**Identifying a crystal with a target minimum direct gap among crystals that contain cadmium**

We sought, among 13 crystals that contain cadmium, a crystal with a minimum direct gap of 2.302 eV to within 0.070 eV. Candidates were calculated one after another with OFR2 using VASP.

The candidates and their previously known mean atomic mass are as follows.

| candidate | mean atomic mass (u) |
|---|---|
| Mg2Zn2CdSe5 (I-4m2) | 68.7 |
| GaCd2AgSe4 (I-42m) | 89.8 |
| CdSe (zinc blende) | 95.7 |
| CdSe (P4_2/mnm) | 95.7 |
| Cd6SeS5 (P3m1) | 76.1 |
| CdS (P6_3mc) | 72.2 |
| Mg2Zn2CdS5 (I-4m2) | 45.2 |
| InCd2AgSe4 (I-42m) | 95.4 |
| InCdPS (R3m) | 72.6 |
| CdSe (wurtzite) | 95.7 |
| CdCN2 (R-3m) | 38.1 |
| CdSiP2 (I-42d) | 50.6 |
| AlCdPS (R3m) | 50.6 |

For crystals that contain cadmium, earlier results indicate that the minimum direct gap is mostly smaller where the mean atomic mass is higher. The search made use of this relation.

The calculation for CdSe (P4_2/mnm), taken first, gives 0.917 eV.

The value lies below the target. The next candidate, CdSiP2, has a lower mean atomic mass of 50.6 u and gives 1.419 eV.

Since the result is too low, CdCN2, whose mean atomic mass is lower at 38.1 u, was calculated next, giving 2.294 eV.

This agrees with the target of 2.302 eV within the tolerance, so this crystal is the one sought, identified after three runs.